Among 14 crystals of space group P3m1, a crystal is sought whose mean nearest-neighbour distance is 2.6430 Å, within 0.0300 Å. Each candidate is calculated in turn with PBE, using VASP.

For all candidates the mean atomic mass is known in advance, as listed here.

```
candidate    mean atomic mass (u)
Cd5HgTe4Se2                 119.2
TaCrCo                       97.3
Si5Ge3                       44.8
ZnCdO2                       52.4
LaYSc2O6                     41.4
NbSi3C4                      28.2
CaZrSeC                      55.6
Si2Ge3Sn7                    92.1
LaZnAgAs2                    92.4
AlGa2In3N6                   49.6
SiGe3                        61.5
Li6Mg5Al                     15.8
Al3In5P4N4                   52.2
CdHg3Se2S2                  117.0
```

Within crystals of space group P3m1, earlier data show that crystals with a higher mean atomic mass mostly also have a larger mean nearest-neighbour distance. This is used to direct the search. The calculation for AlGa2In3N6, the first candidate, gives a mean nearest-neighbour distance of 2.0111 Å. As the value is below the target, CdHg3Se2S2 is tried next, having a higher mean atomic mass (117.0 u). It yields 2.6345 Å. This matches the target of 2.6430 Å within the tolerance, so the search is complete.